Target: a band gap of 3.0 eV within 0.1 eV. Candidates: 14 crystals that contain selenium. Calculations: PBE+D3, VASP, one at a time. Structural relaxation was done separately, with PBE. Known in advance, the mean atomic mass of every candidate:

```json
[
  {"candidate": "NaLiSe", "structure": "half-Heusler", "mean atomic mass (u)": 36.3},
  {"candidate": "MgHg4Te4Se", "structure": "I-4", "mean atomic mass (u)": 141.6},
  {"candidate": "LiIn2CuSe4", "structure": "I-4", "mean atomic mass (u)": 77.0},
  {"candidate": "AlGa2InSe6", "structure": "Cm", "mean atomic mass (u)": 75.5},
  {"candidate": "MgCdSe2O8", "structure": "C2/m", "mean atomic mass (u)": 35.2},
  {"candidate": "Zn2SeS", "structure": "R3m", "mean atomic mass (u)": 60.4},
  {"candidate": "SnSe2", "structure": "P6_222", "mean atomic mass (u)": 92.2},
  {"candidate": "Zn2SeS", "structure": "Ima2", "mean atomic mass (u)": 60.4},
  {"candidate": "CdSeO4", "structure": "Cmcm", "mean atomic mass (u)": 42.6},
  {"candidate": "Te2Se", "structure": "C2", "mean atomic mass (u)": 111.4},
  {"candidate": "MgSeO4", "structure": "Cmcm", "mean atomic mass (u)": 27.9},
  {"candidate": "LiInSe2", "structure": "Pna2_1", "mean atomic mass (u)": 69.9},
  {"candidate": "TeSe5", "structure": "P1", "mean atomic mass (u)": 87.1},
  {"candidate": "TeSe2", "structure": "C2", "mean atomic mass (u)": 95.2}
]
```

In earlier results for crystals that contain selenium, the band gap is mostly smaller where the mean atomic mass is higher. This is used to select among the candidates.

Starting with TeSe2, the band gap comes out as 0.6 eV.

Since the last result is too low, the next candidate has a lower mean atomic mass: MgSeO4, at 27.9 u, giving 2.9 eV.

MgSeO4 meets the target with 2.9 eV, after two runs.